The lattice parameter c of Si2SnC (Pmm2) as a function of the pressure

The question here is at which pressure the lattice parameter c of Si2SnC (Pmm2) comes to 5.4604 Å, to within 0.0090 Å. Calculations with PBEsol in GPAW 26.7.0 are used to find it. The settings open to us are limited to 0, 2.5, 5 and 10 GPa, so only these can be considered.

A first run at 10 GPa gives a value of 5.2732 Å.

We know that pressure usually shortens the lattice parameters. With the current value too low, this points to 5 GPa as the next setting, and the run there gives 5.3664 Å.

Fitting a straight line to the last two points, we expect the target at roughly 0.0 GPa. The closest available choice, 0 GPa, yields 5.4631 Å.

The result is within the tolerance of the target value, so no further runs are needed. In total the search took three runs.